# Search over pressure for a target band gap in W3MoSe8 (Pmm2)

Objective: a band gap of 0.800 eV ± 0.010 eV for W3MoSe8 (Pmm2), reached by adjusting the pressure. Method: PBE+D3(BJ), run in GPAW. The search is confined to 0, 1.5, 3 and 6 GPa, since runs are possible at these settings only.

Starting at 1.5 GPa, the result is 0.713 eV.

The result lies below the target. A second run at 3 GPa is made to find the direction and yields 0.643 eV.

A straight line through the last two runs reaches the target at about -0.4 GPa. The nearest available setting, 0 GPa, gives 0.800 eV.

That meets the target of 0.800 eV within the set tolerance, so no further runs are needed.

Below is the complete list of runs, in the order in which they were performed.

```
pressure (GPa)  band gap (eV)
1.5                     0.713
3                       0.643
0                       0.800
```